**Matching a required bulk modulus within crystals that contain germanium**

I ask which of 13 crystals that contain germanium has a bulk modulus of 46 GPa, within 7 GPa, and calculate the bulk modulus for one candidate at a time with PBE in VASP.

For each candidate, the table gives its volume per atom from earlier calculations.

```
candidate                  volume per atom (Å³)
SiGe5N8 (F-43m)                             9.9
HfSi2GeO8 (Pmmm)                            9.8
Hf2SiGe (Pmmm)                             18.4
AlRu4Ge3 (Im-3m)                           13.8
Cu3Ge (Cu3Au type)                         12.9
Si2GeSnO8 (Immm)                            9.6
ZrTiGe2 (P4/mmm)                           19.2
Sc3GaGe (Pm-3m)                            25.3
NiGe (NiAs type)                           14.2
TiGeO3 (cubic perovskite)                  11.7
GeSn (Pmma)                                30.1
GeAs3 (Im-3m)                              20.3
Ge4TeS3 (Pm-3m)                            22.2
```

The choice is guided by a trend seen earlier for crystals that contain germanium. Where the volume per atom is larger, the bulk modulus is mostly lower.

SiGe5N8 comes first and gives 228 GPa. Since the result lies above the target, I choose a candidate with a larger volume per atom. It is Sc3GaGe (25.3 Å³), and the result is 58 GPa. Too high. I therefore pick GeSn, whose volume per atom is larger at 30.1 Å³, and obtain 44 GPa. The search is complete after three runs, since this is the crystal sought.